Among 11 films that contain carbon, one with an electron affinity of 2.065 eV, within 0.100 eV, is sought. Candidates are calculated one at a time with PBE0@PBE in GPAW 26.7.0. All structures had first been relaxed, using PBE.

The band gap of the candidates, taken from earlier calculations, is listed below.

```
candidate	crystal structure	film	band gap (eV)
Na4ZrCO6(100)	C2	14.0 Å	5.1
SiC3(11-20)	R3m	5.7 Å	1.9
SiSnC2(11-20)	P6_3mc	8.4 Å	1.4
TaGaC2(11-20)	R3m	5.2 Å	1.4
Li2CO3(001)	C2/c	5.8 Å	7.4
SrCO3(110)	Pnma	11.2 Å	5.9
LiBC(11-20)	P6_3/mmc	6.9 Å	2.3
Li2CN2(100)	I4/mmm	5.6 Å	5.1
Si2CN4(100)	Aea2	5.5 Å	5.7
SiCO4(010)	Cc	3.9 Å	8.7
ZrCdSeC(11-20)	P3m1	4.0 Å	2.9
```

In earlier results for films that contain carbon, band gap and electron affinity mostly move in opposite directions, a larger band gap coming with lower values of electron affinity. The next candidate is chosen accordingly.

1. First comes SrCO3(110), which gives 1.487 eV.
2. Too low. Moving to a smaller band gap, the next candidate is Na4ZrCO6(100) (5.1 eV), which yields 0.986 eV.
3. Against the rule of thumb, Na4ZrCO6(100) moved the result away from the target. The band gap alone does not decide, and the search continues. Since the value falls short of the target, the next candidate is ZrCdSeC(11-20), whose band gap is smaller at 2.9 eV. Its result is 2.095 eV.

This is the crystal that was looked for, and the search ends.